Screening crystals of space group Pm that contain nitrogen for a chosen minimum direct gap

I looked for a crystal among 14 crystals of space group Pm that contain nitrogen whose minimum direct gap is 1.0 eV to within 0.2 eV, computing one at a time with LAK in VASP. The structures were relaxed with PBE beforehand.

Each candidate's mean atomic mass is known in advance:

```
candidate    mean atomic mass (u)
V3Sb3N8                        45
SiGe5N8                        36
Al2BAsN4                       24
Si2GeN4                        26
Hf2GeN4                        69
Ga3In4BN8                      49
Al2InBN4                       29
HfSi3GeSnN8                    40
Al2GaBN4                       24
Al4In4P3N5                     46
GaAl3N4                        26
Si5GeN8                        23
Al4Ga4P3N5                     34
GaIn3N4                        59
```

Among crystals of space group Pm that contain nitrogen, those with a higher mean atomic mass have mostly had a smaller minimum direct gap in earlier results. That guides which candidate to try.

I started with Al2BAsN4. Its minimum direct gap comes out as 2.8 eV.

Above the target. A higher mean atomic mass is tried with HfSi3GeSnN8 (40 u), which gives 2.7 eV.

Too high. A higher mean atomic mass should help, so Ga3In4BN8 (49 u) comes next and yields 0.9 eV.

So this one matches 1.0 eV, and the search ends here.